For SiGe3 (P-4m2), the strain along [001] under uniaxial stress is sought at which the density equals 4.377 g/cm³ within a tolerance of 0.005 g/cm³. The calculations are done with PBE in GPAW 26.7.0. Only the settings 0, +1.5, +3 and +4.5 % are available for the runs.

A first run is made at 0 %. It gives 4.444 g/cm³.
The result so far is too high, and since stretching a crystal usually lowers its density, the setting +1.5 % is the appropriate next step. It gives 4.412 g/cm³.
The straight line through the two most recent results meets the target at roughly +3.1 %. At +3 %, the nearest setting available, the result is 4.378 g/cm³.
The target is thus met within the tolerance, and the search concludes after three runs.